Looking for the biaxial strain in the (001) plane that puts the strain normal to the plane of TaC (rock salt) at 0.418 % to within 0.040 %, using PBEsol calculations in VASP. The available settings are limited to -1.6, -0.8, +0.8 and +1.6 %, and the answer must be sought among these.

We started at +1.6 % and got −0.419 %. +0.8 % is the next setting to try, since the current value is too low and a crystal that is stretched in a plane usually gets thinner across it. It comes out at −0.208 %.

Drawing a straight line through the last two points puts the target near −1.57 %. So next is −1.6 %: 0.415 %. This falls within the tolerance of the target, and the search ends after three runs.